We search for the share of S replaced by Se that brings the mean nearest-neighbour distance of HgS (zinc blende) to 2.5834 Å within 0.0040 Å, using RPBE+D3 in VASP. Runs are available at 0, 25, 50, 75 and 100 % and at no other setting.

The search begins at 100 %, which gives 2.6956 Å. The opening run at the edge of the range returns a value above the target. That leaves settings on one side only, and 50 % comes next, with a result of 2.6125 Å. A straight line through the last two runs reaches the target at about 32 %. The nearest available setting, 25 %, gives 2.5951 Å. The last two runs define a straight line that hits the target at about 8 %. We calculate at the nearest available setting, 0 %, which gives 2.5763 Å. Between 0 % and 25 %, two adjacent settings, the result passes through 2.5834 Å. Neither setting comes within the tolerance, and the search ends here. 0 % lies closest with 2.5763 Å. A straight line through both results meets the target at about 9 %.

The following table records all runs of this study in the sequence in which we perform them.

```
share replaced (%)  mean nearest-neighbour distance (Å)
100                                              2.6956
50                                               2.6125
25                                               2.5951
0                                                2.5763
```